Exercise: at which strain along [100] under uniaxial stress does the uniaxial stress of ZrHfCN (Cm) reach −6.612 GPa, within 0.700 GPa? We answer this with LDA calculations in Quantum ESPRESSO. Consider only -1.6, -0.8, +0.8 and +1.6 %, since runs at any other setting are not possible here.

We begin at +1.6 % and obtain 6.896 GPa. The current result is too high. It is known that more stretching needs more tensile stress. The search therefore moves to −0.8 %, which gives −3.502 GPa.

Drawing a straight line through the last two results puts the target near −1.52 %. The closest setting available is −1.6 %. It gives −7.010 GPa. The tolerance is satisfied, and the search is complete.